To find the pressure that brings the change in volume per atom of HfTiO4 (R-3m) to -1.925 % (within 0.200 %), a series of MACE-MPA-0 calculations was run in MACE. Only the following settings can be checked: 5, 10, 15 and 20 GPa.

Run 1 was made at 15 GPa and gave -5.285 %.

A second point is needed to find the direction, as the value is too low. At 10 GPa it is -3.691 %.

Drawing a straight line through the last two results puts the target near 4.5 GPa. At 5 GPa, the nearest setting available, the result is -1.940 %.

This lies within tolerance of the target of -1.925 %, and the search ends after three runs.